Finding a suitable mean nearest-neighbour distance among crystals of three elements

The question addressed here is which of 9 crystals of three elements reaches a mean nearest-neighbour distance of 2.15 Å, allowing a deviation of 0.04 Å. Candidates were calculated singly with SevenNet-0 in SevenNet. The following table gives the previously known mean atomic mass for every candidate.

| candidate | structure | mean atomic mass (u) |
|---|---|---|
| Ca2Al3As3 | P4mm | 48 |
| YCu3S3 | R-3 | 54 |
| SiGeO4 | P321 | 27 |
| Au2PdPt | P2/m | 174 |
| SiGe5P8 | Pm | 46 |
| ZnGeN2 | R3m | 42 |
| SiGeO4 | P2_1/c | 27 |
| AlCuO2 | P3m1 | 31 |
| CaLaBi | I4/mmm | 129 |

For crystals of three elements, earlier results indicate that the mean nearest-neighbour distance is mostly larger where the mean atomic mass is higher. The choice of candidates follows this tendency.

The search begins with ZnGeN2, which gives 1.89 Å. The value lies below the target. Ca2Al3As3, whose mean atomic mass is higher at 48 u, is therefore calculated next and gives 2.78 Å. As the result exceeds the target, the search moves to a lower mean atomic mass. The next candidate, SiGe5P8 (46 u), yields 2.32 Å. The search ends here without a match. Going by the results so far and the rule that guided the search, the wanted crystal should have a mean atomic mass between 42 u and 46 u, but none of the untried candidates falls in that range. The closest result was that of SiGe5P8, at 2.32 Å.